Selecting among crystals that contain tantalum by electron–phonon coupling constant

Which of 11 crystals that contain tantalum has an electron–phonon coupling constant of 0.652, within 0.020? The candidates were calculated one at a time with PBEsol in the unnamed plane-wave code to answer this. For each candidate, the Fermi velocity is already known from previous calculations and is shown below.

| candidate | structure | mean Fermi velocity (×10⁵ m/s) |
|---|---|---|
| TaNi | P4/nmm | 4.344 |
| Ta3Ru | Fm-3m | 5.268 |
| TaPd | P4/nmm | 4.504 |
| Ta3Mo | Fm-3m | 6.200 |
| TaPt | P4/mmm | 6.312 |
| TaPt | P4/nmm | 5.170 |
| TaAu | P4/mmm | 6.164 |
| Ta3Nb | Fm-3m | 5.658 |
| TaPd2 | Immm | 5.261 |
| TaIr | P4/mmm | 6.476 |
| TaRh | P4/mmm | 6.268 |

Among crystals that contain tantalum, a higher Fermi velocity has mostly gone along with a larger electron–phonon coupling constant in earlier results, which served as a guide in this search. TaIr is taken first, and its electron–phonon coupling constant comes to 0.733. Being too high, the result leads to Ta3Mo, a candidate with a lower Fermi velocity of 6.200 ×10⁵ m/s. Its calculation gives 0.621. A linear estimate from the two latest results places the target near a Fermi velocity of 6.276 ×10⁵ m/s, so TaRh, whose Fermi velocity of 6.268 ×10⁵ m/s is the closest among those remaining, is next. It gives 0.640. That matches 0.652 within the tolerance, so this crystal is the one being looked for.